Finding the right biaxial strain in the (0001) plane for a chosen mean nearest-neighbour distance in GaIn3Se2S2 (P3m1)

The task is to find the biaxial strain in the (0001) plane at which GaIn3Se2S2 (P3m1) has a mean nearest-neighbour distance of 2.508 Å, within 0.003 Å, using PET-MAD-S 1.6+D3(BJ) calculations in UPET. Runs are possible at -3, -1.5, 0, +1.5 and +3 %, and at no other settings.

A first calculation is made at +1.5 %. It returns 2.554 Å. The result so far is too high, and physics points the way: stretching a crystal usually moves its atoms apart. Moving accordingly to 0 % gives 2.539 Å. Going by a straight line through the last two runs, the target should be near −3.1 %. The nearest setting, −3 %, produces 2.510 Å. Close enough: the search is complete.